For CuAuSnBi (P3m1), the density is to be brought to 11.096 g/cm³, within 0.020 g/cm³, by varying the biaxial strain in the (11-20) plane. Calculations with r2SCAN in the unnamed plane-wave code supply the values. No setting other than -2, -1, 0, +1 and +2 % is available for a run.

Starting at +2 %, the calculation returns 10.838 g/cm³.

The current result is too low, and stretching a crystal usually lowers its density. This points to 0 % as the next setting. The run there gives 10.993 g/cm³.

A straight line through the last two runs reaches the target at about −1.3 %. The nearest available setting is −1 %, which gives 11.083 g/cm³.

This is within the tolerance, and the search ends.